## Volume per atom among crystals with the cubic perovskite structure

Which of 10 crystals with the cubic perovskite structure has a volume per atom of 8.83 Å³, within 0.90 Å³? The volume per atom is calculated with SCAN in GPAW 26.7.0, one candidate at a time.

Each candidate's mean atomic mass is already available. The table shows it:

```
candidate  mean atomic mass (u)
BaTaO3                    73.26
BaScO3                    46.06
CsPbI3                   144.16
HfSnO3                    69.04
CaLiH3                    10.01
CsCdBr3                   97.01
KTaO3                     53.61
HfPbO3                    86.74
KNbO3                     36.00
PbTiO3                    60.61
```

Earlier work on crystals with the cubic perovskite structure links mean atomic mass to volume per atom. A higher mean atomic mass mostly comes with a larger volume per atom. The choice of candidates follows this.

First comes PbTiO3. The calculated volume per atom is 12.18 Å³. Since the result is too high, the next choice is KTaO3, with a lower mean atomic mass of 53.61 u. The calculation gives 12.64 Å³. The result for KTaO3 moved away from the target, against the rule of thumb. So the mean atomic mass is not all that counts. The search continues. Since the result is too high, the next choice is BaScO3, with a lower mean atomic mass of 46.06 u. The calculation gives 14.56 Å³. BaScO3 does not follow the rule of thumb. Its result lies further from the target. The mean atomic mass is clearly not the only factor, and the search goes on. Since the result is too high, the next choice is KNbO3, with a lower mean atomic mass of 36.00 u. The calculation gives 12.63 Å³. A linear estimate from the last two results points to a mean atomic mass of about 16.19 u. The closest candidate left is CaLiH3, with 10.01 u. Its result is 9.38 Å³. This crystal is the one we were looking for. The search ends after five runs.